### Selecting from films with (100) faces by ionisation energy

Aim: among 10 films with (100) faces, find one with an ionisation energy of 4.623 eV, within 0.100 eV. Candidates are calculated one by one with PBEsol in GPAW 26.7.0. Earlier calculations give the following band gap for the candidates.

| candidate | crystal structure | film | band gap (eV) |
|---|---|---|---|
| Cd2SeS(100) | Pmn2_1 | 4.2 Å | 1.983 |
| SiSn(100) | Imm2 | 6.3 Å, H-capped | 1.305 |
| GaAlSb2(100) | P-4m2 | 15.2 Å | 0.455 |
| CsHF2(100) | I4/mcm | 6.1 Å | 6.433 |
| Zr4As4C(100) | I4/mmm | 9.3 Å | 0.281 |
| Hf5S2O8(100) | – | 12 Å, S at the surface | 1.425 |
| RbTlO(100) | P4/nmm | 12.7 Å | 0.512 |
| AlIn2Sb3(100) | I-4m2 | 4.5 Å | 1.054 |
| ScNbO4(100) | Pmn2_1 | 6.8 Å | 2.423 |
| TiGeO4(100) | Imm2 | 7.4 Å | 3.574 |

Among films with (100) faces, those with a larger band gap have mostly had a higher ionisation energy in earlier results. The choice follows this trend.

The first candidate, Hf5S2O8(100), gives 6.497 eV.

Since the value is above the target, Zr4As4C(100) follows, with its smaller band gap of 0.281 eV. It gives 4.495 eV.

Linear estimate from the last two results: band gap about 0.354 eV. Closest remaining candidate GaAlSb2(100) (0.455 eV) gives 4.683 eV.

This crystal is the one sought. Search complete.